Finding the biaxial strain in the (0001) plane at which Hf2CN (R-3m) reaches a target strain normal to the plane

We sought the biaxial strain in the (0001) plane at which the strain normal to the plane of Hf2CN (R-3m) reaches 0.29 %, within 0.06 %, using PBEsol calculations in VASP. Runs can be carried out only at -1, -0.5, +0.5 and +1 %, with no intermediate settings.

The first run, at +1 %, gives -0.62 %. It is known that a crystal that is stretched in a plane usually gets thinner across it. As the value reached so far is too low, the search moves to the side this points to, where -0.5 % gives 0.30 %. Since this is within the tolerance, the search is complete after two runs. Interpolation between the runs places the setting for exactly 0.29 % at roughly -0.484 %.